Question: for which biaxial strain in the (001) plane is the in-plane stress of YSc2InN4 (I-4m2) equal to 6.177 GPa, within 0.700 GPa? I settle it with calculations at the PBE level in VASP. Runs are only possible at -2, -1, +1 and +2 %.

A first run at -2 % yields -7.537 GPa. The result is too low. I know that more stretching needs more tensile stress, so the next setting is -1 %. It gives -3.518 GPa. I draw a straight line through the last two results. It meets the target near +1.4 %, so I run at +1 %, the closest setting, and get 3.144 GPa. From the last two points, a straight line gives roughly +1.9 %. The closest setting I can use is +2 %, and it gives 5.868 GPa. With this I have met the target of 6.177 GPa after four runs.